Targeting a specified bulk modulus in CuAu (P4/mmm) through control of pressure

At what pressure does CuAu (P4/mmm) attain a bulk modulus of 187 GPa, to within 3 GPa? Calculations with PBEsol in VASP 6.6.1 are used to answer this. Calculations are available only at the following settings: 0, 3, 6, 9 and 12 GPa.

At 0 GPa, the initial calculation yields 171 GPa.
The initial calculation was made at an extreme setting and produced a value below the target. This leaves only settings on one side, and the search proceeds to 3 GPa, for which the result is 187 GPa.
The target of 187 GPa is thereby met within the tolerance, and the search stops here.